The aim is the pressure at which LuNiSb (half-Heusler) has a mean nearest-neighbour distance of 2.59 Å (tolerance 0.01 Å). Runs were done with LDA in GPAW. There are no runs outside 0, 2, 4 and 8 GPa, so intermediate settings cannot be checked.

At 4 GPa the result is 2.62 Å. The value so far is too high. Since pressure usually brings the atoms closer together, the next setting to try is 8 GPa, which gives 2.59 Å. The target was 2.59 Å, and this result is within the tolerance, which ends the search.